The question addressed here is which strain along [100] under uniaxial stress yields a density of 6.876 g/cm³ for Y3AlIn4N8 (C222), within 0.008 g/cm³. It is answered by PBEsol calculations in VASP. The set of settings for which runs are possible is limited to 0, +1.5, +3 and +4.5 %.

Starting at 0 %, the calculation yields 7.040 g/cm³. The last value was found to be too high. This points to the side of +1.5 %, because stretching a crystal usually lowers its density, and a value of 6.984 g/cm³ was obtained with that setting. The last two runs define a straight line that meets the target near +4.4 %. The closest setting that can be used is +4.5 %, which gives 6.870 g/cm³. This result meets the target within the tolerance. The search was accordingly concluded, three runs having been made in all.

In the following table, every run described above is reported in the order of execution.

| strain (%) | density (g/cm³) |
|---|---|
| 0 | 7.040 |
| 1.5 | 6.984 |
| 4.5 | 6.870 |